Using PET-MAD-S 1.6 in UPET 0.3.1, candidates from 13 crystals that contain selenium are calculated one after the other until one has a density within 0.100 g/cm³ of 6.253 g/cm³.

Candidates and their known mean atomic mass:

```
candidate,mean atomic mass (u)
Mg10TeSe8S (Cm),51.72
Sn2Pb3Te4Se (Cm),144.84
Cd2HgSeS2 (I-4m2),94.75
SrAgBiSe3 (P2_1/m),106.90
MgCd3Se2S2 (Cm),72.95
Zn5Cd3Se3S5 (Cm),66.33
Al5AgSe8 (F-43m),62.47
Ba2SrSeO6 (Fm-3m),53.72
NaLaTeSe (R3m),92.12
Mg5Cd3Se8 (P222),68.16
CsNaSe (P4/nmm),78.29
ZnCdSeS (Pmm2),72.21
MgPbSe2 (P3m1),97.36
```

Previous data on crystals that contain selenium link a higher mean atomic mass to a higher density in most cases, and that steers which candidate comes next.

A first calculation on Mg5Cd3Se8 returns 4.161 g/cm³.

Below target, so the next pick is SrAgBiSe3, whose mean atomic mass, 106.90 u, is higher. Result: 6.426 g/cm³.

The two most recent results, joined by a straight line, point to a mean atomic mass of roughly 103.94 u. MgPbSe2, with 97.36 u, is the nearest remaining candidate, and its calculation gave 5.024 g/cm³.

The search ends here with no match after three runs. Going by the results so far and the rule that guided the search, the wanted crystal should have a mean atomic mass between 97.36 u and 106.90 u, but none of the untried candidates falls in that range. The closest result was for SrAgBiSe3, at 6.426 g/cm³.